The task is to find, among 13 crystals that contain oxygen, a crystal whose effective electron mass lies within 0.05 mₑ of 0.23 mₑ. Candidates are calculated one after the other with RPBE in SIESTA. All structures used here had first been relaxed with PBEsol.

The table below collects the band gap of the candidates, as found in earlier calculations.

| candidate | band gap (eV) |
|---|---|
| ZrHfTi2O8 (Pm) | 3.345 |
| BaCaHf2O6 (Imm2) | 4.206 |
| SiGe3O8 (Immm) | 2.209 |
| AlBiO3 (R3c) | 2.913 |
| LaScO3 (P2_1/m) | 4.189 |
| YNbO4 (P2/c) | 3.376 |
| LaYAl2O6 (I-42m) | 3.770 |
| InGaZnO4 (R3m) | 1.514 |
| LuYTa2O8 (C2) | 4.083 |
| GaInCdO4 (R3m) | 0.868 |
| WO3 (P6/mmm) | 0.568 |
| SnSiO4 (I4_1/amd) | 2.167 |
| BaCaSn2O6 (Imm2) | 1.689 |

Among crystals that contain oxygen, a larger band gap has mostly gone with a larger effective electron mass in earlier results, and the search uses this as a guide.

BaCaHf2O6 is calculated first. Its effective electron mass is 0.84 mₑ.

This is above the target, and ZrHfTi2O8 is chosen next for its smaller band gap of 3.345 eV. It yields 1.02 mₑ.

The rule of thumb does not hold for ZrHfTi2O8, whose result moved away from the target. Other factors besides the band gap play a part, and the search goes on. With the value too high, a candidate with a smaller band gap follows. InGaZnO4, whose band gap is 1.514 eV, gives 0.21 mₑ.

This matches the target of 0.23 mₑ, so the search stops with this crystal.